Which crystal should we pick? The candidates are 13 crystals that contain hafnium. The goal is a density of 13.3 g/cm³, within 0.3 g/cm³. We compute the density of each candidate separately, with PBEsol in VASP 6.6.1.

We already know the mean atomic mass for every candidate. Here it is:

| candidate | structure | mean atomic mass (u) |
|---|---|---|
| ScHfVW2Mo | Cm | 123.0 |
| HfTiTaNbN4 | P2 | 69.5 |
| Zr2HfSnO8 | I-4 | 50.6 |
| HfTa4NbC6 | P3m1 | 88.9 |
| HfTiSi2Ge2 | F222 | 71.3 |
| Zr2HfMoN4 | C2/m | 64.1 |
| Zr5Hf2CN6 | Cm | 64.9 |
| HfNbMo2N4 | P3m1 | 64.9 |
| HfSi2Ge2Sn3O16 | P1 | 41.3 |
| Hf3NbN4 | R-3m | 85.6 |
| Hf5NbN6 | P2/m | 89.1 |
| ZrHfCo4Si4 | P4/mmm | 61.8 |
| HfTi3Se8 | I-42m | 79.5 |

In earlier results for crystals that contain hafnium, mean atomic mass and density mostly rise together. So we pick candidates by their mean atomic mass. We start with HfTiTaNbN4. The result is 11.1 g/cm³. With the result below the target, the search moved to HfTa4NbC6, whose mean atomic mass is higher at 88.9 u, and obtained 13.2 g/cm³. This crystal is the one we were looking for.